# Tuning the lattice parameter a of Cd4Te3Se (Amm2) by share of Te replaced by S

Target: a lattice parameter a of 4.54 Å for Cd4Te3Se (Amm2), within 0.02 Å. Setting varied: share of Te replaced by S. Method: PBEsol in VASP 6.6.1. Values are available at 0, 33.3, 66.7 and 100 %. Other settings have no entries.

First run: at 100 %, 4.17 Å. The first run used a setting at one end of the range. Its result was too low. Only settings on one side are left. The next run uses 33.3 % and gives 4.41 Å. Still short of the target. We continue in the same direction to 0 %, which gives 4.53 Å. This is within the tolerance. The search ends here.